We seek the strain along [11-20] under uniaxial stress at which ZnGeO3 (R3c) has a density of 6.498 g/cm³, within 0.005 g/cm³. The calculations use PET-OMAD-S in UPET 0.3.1. We can run the calculation at -2, -1, 0, +1 and +2 %, and at no other setting.

We start at +1 %. The result is 6.445 g/cm³. The value so far is too low. We know that stretching a crystal usually lowers its density. The next setting is therefore -1 %. It gives 6.495 g/cm³. This matches the target of 6.498 g/cm³ within the tolerance. The search ends after two runs.